For MgRuSn4 (I4/mcm), the strain normal to the plane should reach -0.818 %, within 0.200 %. The biaxial strain in the (001) plane needed is found with PET-OMat-S in UPET. The choice is limited to -2.4, -1.2, +1.2 and +2.4 %, since runs are possible only there.

At +2.4 %, the first run gives -1.340 %. So far the result is too low, and a crystal that is stretched in a plane usually gets thinner across it. The search therefore continues with -1.2 %, giving 0.895 %. Through the last two results, a straight line meets the target at about +1.6 %, so the next run is at +1.2 %. It gives -0.719 %. The result is within the tolerance, and no further run is needed.